Target: elastic constant C33 of 172.4 GPa, tolerance 7.0 GPa. Candidates: 14 crystals that contain bismuth. Method: PBEsol. Program: the unnamed code. Calculations are made one candidate at a time.

The formation energy of each candidate, known from earlier calculations, is listed below.

| candidate | formation energy (eV/atom) |
|---|---|
| CaLiBi (P4/nmm) | -0.83 |
| NaZr2BiO6 (R3) | -2.65 |
| RbBiO2 (R-3m) | -1.29 |
| LiBiO2 (R-3m) | -1.34 |
| Ga2InBi2P (P3m1) | 0.05 |
| Li2NbBiO6 (P4/m) | -1.78 |
| Al4Bi3Sb (I4mm) | 0.08 |
| CuBiO2 (R-3m) | -0.84 |
| MgGeBi2 (I-42d) | 0.11 |
| Zr6GeBi2 (P-62m) | -0.57 |
| MgGeBiN (P3m1) | -0.05 |
| LaScFeBiO6 (R3) | -2.39 |
| CaMgBiF (P4/nmm) | -1.76 |
| Tl3BiSe3 (R3m) | -0.31 |

Among crystals that contain bismuth, a higher formation energy has mostly gone with a lower elastic constant C33 in earlier results. The next candidate is chosen on this basis.

Candidate 1: CuBiO2. Calculated elastic constant C33: 200.7 GPa. The value is too high. Zr6GeBi2, with its higher formation energy of -0.57 eV/atom, is calculated next and yields 172.2 GPa. The search is complete: the crystal sought has been identified after two runs.